The aim here is to find the share of Ga replaced by In at which Sc3Al3Ga5BN12 (P31m) has a shear modulus of 68.3 GPa, within 0.7 GPa, using PET-OMat-S calculations in UPET 0.3.1. The permitted settings are fixed at 40, 60, 80 and 100 %, and no other values can be requested.

We start at 40 %, which gives 75.4 GPa. The first run used a setting at the end of the available range, and its result was too high. Only settings on one side therefore remain, and the next to try is 80 %, which gives 67.9 GPa. This meets the target of 68.3 GPa within the tolerance, which concludes the search.